The aim here is to find the pressure that gives MgAl2O4 (spinel) a band gap of 5.36 eV, within 0.01 eV. All runs use PBEsol, in VASP. Values can be obtained at 0, 1.5, 3 and 4.5 GPa, but not in between.

Starting at 0 GPa, the value is 5.22 eV. The opening run used the extreme setting at one end. Its result was too low. So the search moves inward to 3 GPa. This gives 5.36 eV. This meets the target of 5.36 eV within the tolerance. The search is complete.